A crystal with the wanted mean nearest-neighbour distance among crystals of space group P4/nmm

Using ABINIT with PBEsol, candidates among 11 crystals of space group P4/nmm are calculated one by one until one has a mean nearest-neighbour distance of 2.3977 Å, within 0.0400 Å. For each candidate the table gives the mean atomic mass, which is known beforehand.

| candidate | mean atomic mass (u) |
|---|---|
| LaAgSb2 | 123 |
| ZrSiS | 50 |
| KMgBi | 91 |
| AlNiBN | 28 |
| KMgAs | 46 |
| SrCaH4 | 22 |
| Ba2TeSe | 120 |
| TaNbN | 96 |
| HfAg | 143 |
| LiCuS | 34 |
| LaAgPb2 | 165 |

Earlier results for crystals of space group P4/nmm show that those with a higher mean atomic mass mostly have a larger mean nearest-neighbour distance. This guides the choice.

Run 1 is LaAgPb2. Result: 3.1338 Å. The result is above target. Next comes KMgBi, whose mean atomic mass is lower at 91 u, and it gives 3.2053 Å. The result for KMgBi moved away from the target, against the rule of thumb. So the mean atomic mass is not all that counts. Since the value is too high, a crystal with a lower mean atomic mass is chosen next. This is SrCaH4, with 22 u, and it gives 2.4031 Å. That matches. Search done after three runs.